Which of 8 films with (10-10) faces that contain arsenic has a work function of 4.601 eV, within 0.050 eV? Candidates are calculated one at a time, using PBEsol in Quantum ESPRESSO.

Each candidate has a mean nearest-neighbour distance from earlier calculations. These are listed below.

```
candidate           crystal structure                     film  mean nearest-neighbour distance (Å)
ZrRuAs(10-10)                   P-62m                   11.3 Å                               2.5706
NbMoAs2(10-10)                  P-3m1                    8.6 Å                               2.4894
KSnAs(10-10)                   P6_3mc                   14.2 Å                               2.8740
Zr3AsN2(10-10)                      –   8 Å, As at the surface                               2.3420
Zr4AsN3(10-10)                      –  11 Å, As at the surface                               2.3375
Mo3AsC2(10-10)                      –   8 Å, As at the surface                               2.1907
CrPdSbAs(10-10)                     –   7 Å, As at the surface                               2.5593
Ta3Mo3As2N4(10-10)                  –   7 Å, As at the surface                               2.2104
```

The choice is guided by earlier results for films with (10-10) faces that contain arsenic. There, a larger mean nearest-neighbour distance usually means a smaller work function.

First up: Mo3AsC2(10-10), with a calculated work function of 4.964 eV. The result is too high. Next is Zr4AsN3(10-10), with a larger mean nearest-neighbour distance (2.3375 Å). It gives 4.880 eV. The linear estimate calls for a mean nearest-neighbour distance near 2.8251 Å. The closest remaining candidate is KSnAs(10-10), with 2.8740 Å. The result is 3.478 eV. A straight line through the last two results points to a mean nearest-neighbour distance of roughly 2.4443 Å. Among those left, NbMoAs2(10-10) is nearest with 2.4894 Å. Its result is 4.586 eV. The result matches 4.601 eV. This crystal is the answer.